The pressure is sought at which ZrNi (Cmcm) has a volume per atom of 16.27 Å³ within 0.07 Å³. Each run is a PW91 calculation in SIESTA. Runs can be performed at 0, 5, 10 and 15 GPa and at no other setting.

The first run, at 0 GPa, gives 16.78 Å³. With the value too high and given that pressure lowers the volume per atom, the next run uses 5 GPa. It gives 16.26 Å³. The target 16.27 Å³ is met within the tolerance, which ends the search after two runs. Interpolated between runs, 16.27 Å³ corresponds to about 4.90 GPa.